Calculations with GFN1-xTB in tblite are used to find the biaxial strain in the (001) plane at which the mean nearest-neighbour distance of Al3GaAs2P2 (Pm) equals 2.390 Å within 0.001 Å. Only the settings -1, 0, +1 and +2 % are available for calculation, and no values in between can be run.

The search begins at +2 %, with a result of 2.400 Å. It is known that stretching a crystal usually moves its atoms apart. Because the current value is too high, the next run used 0 % and obtained 2.389 Å. That result is within the tolerance, and the search stops after two runs. By interpolation between runs, the exact value 2.390 Å corresponds to about +0.18 %.